Which of the crystals of four elements has the required band gap

Our task is to find, among 10 crystals of four elements, a crystal whose band gap equals 6.62 eV within 0.20 eV. Calculations with HSE06 in VASP are carried out for one candidate at a time. Before these calculations, the structures were relaxed with a different method, PBEsol.

For all candidates, the mean atomic mass is known in advance. The values are as follows.

```
candidate   structure  mean atomic mass (u)
MgPbSeS           R3m                    86
FePb2TeSe2       P3m1                   126
GdYPt2Bi2         R3m                   176
NaLiB2O4           Pc                    14
ZnCdHgTe3          P1                   127
YScAl2N4         P2/m                    30
Al2InSbAs2      I-4m2                    73
ZrTiPb2O6        I4/m                    65
GaSiPbH          P3m1                    77
Na2AlBS4          I-4                    27
```

For crystals of four elements, earlier results indicate that the band gap is mostly smaller where the mean atomic mass is higher. The choice of candidate is guided accordingly.

For Na2AlBS4, the first candidate, the band gap is found to be 4.80 eV. This is too low, so a crystal with a lower mean atomic mass is taken next: NaLiB2O4, with a mean atomic mass of 14 u. It gives 6.75 eV. This crystal is therefore the one sought, and the search ends here.